## Dependence of the mean nearest-neighbour distance of Hf4WSi5 (R-3m) on pressure

Calculations with MACE-MPA-0 in MACE were used to establish at which pressure the mean nearest-neighbour distance of Hf4WSi5 (R-3m) comes to 2.60 Å, with a tolerance of 0.01 Å. Only the settings 0, 3, 6 and 9 GPa can be used for the runs.

Starting at 0 GPa gave 2.62 Å. As the result is too high and pressure usually brings the atoms closer together, the search was moved accordingly. With 6 GPa, 2.58 Å was obtained. From a straight line through the last two points, the target is expected at approximately 3.0 GPa, so the nearest available setting, 3 GPa, was used next, giving 2.60 Å. The target of 2.60 Å is thereby met within the tolerance, and the search was stopped.